The aim here is to find the strain along [1-100] under uniaxial stress at which the mean nearest-neighbour distance of ZnAlSbTe (R3m) equals 2.617 Å to within 0.001 Å. The calculations use PBEsol as implemented in the unnamed code. Calculations are available only at -2, -1, 0, +1 and +2 %.

Beginning at 0 %, the calculation returns 2.627 Å. So far the value is too high. It is known that stretching a crystal usually moves its atoms apart. The next run accordingly used -2 % and obtained 2.617 Å. With this result inside the tolerance, the search is complete.